### Reaching a target band gap in NaCl (rock salt) by adjusting the biaxial strain in the plane normal to [001]

At what biaxial strain in the plane normal to [001] does the band gap of NaCl (rock salt) come to 5.04 eV, within 0.01 eV? Calculations with PBE in the unnamed code answer this. The available settings are limited to -2.5, -2, -1.5, -1, -0.5, 0, +0.5, +1, +1.5, +2, +2.5 and +3 %.

We start at 0 % and get 5.00 eV. Too low so far. To see which way the value moves, we make a second run at +2 %, which gives 4.88 eV. Drawing a straight line through the last two results, we expect the target near -0.67 %. We take the closest available setting, -0.5 %, and get 5.02 eV. The last two runs, joined by a straight line, put the target at roughly -0.86 %. At -1 %, the closest setting to that, the result is 5.04 eV. This lies within the tolerance around the target of 5.04 eV, and the search stops after four runs.